The target is a volume per atom of 17.95 Å³, with a tolerance of 0.20 Å³. There are 10 crystals that contain cobalt to choose from. Each volume per atom comes from an r2SCAN calculation in VASP 6.6.1.

The mean atomic masses of all candidates are known in advance. They are shown below.

| candidate | structure | mean atomic mass (u) |
|---|---|---|
| Nb3Co3Si2GeSn | Pm | 70 |
| CoNiSi4 | Pmmn | 38 |
| CoSn2 | I4/mcm | 99 |
| NbCo3 | Cu3Au type | 67 |
| Nb2FeCo3 | P6_3/mmc | 70 |
| CoB | NiAs type | 35 |
| Co3NiRuSi10 | Imm2 | 41 |
| TaCo6Mo | P4/mmm | 79 |
| Mn4Co8Pb3Sb | Pm-3m | 90 |
| TaNbCo4 | F-43m | 85 |

For crystals that contain cobalt, earlier data link mean atomic mass and volume per atom. A higher mean atomic mass mostly comes with a larger volume per atom. The search follows this link.

First, Mn4Co8Pb3Sb is calculated. It gives 13.82 Å³.

This lies below the target. Next is CoSn2, whose mean atomic mass is higher, at 99 u. Its result is 18.05 Å³.

This crystal reaches 17.95 Å³ within the tolerance. The search stops here.